At which strain along [100] under uniaxial stress does the minimum direct gap of KNbO3 (Amm2) come to 5.2 eV, within 0.1 eV? We find out with HSE06@PBE in GPAW. All structures are first relaxed with PBE. Only then do we compute the values. We restrict the search to the settings we can compute, which are -2, -1, 0, +1 and +2 %.

Run one uses +1 % and yields 4.8 eV. The value is too low. One run does not show which way to go, so we try +2 %. It gives 4.7 eV. A straight line through the last two runs reaches the target at about -3.0 %. The nearest available setting is -2 %. It gives 5.2 eV. That is close enough to 5.2 eV, and we stop here after three runs.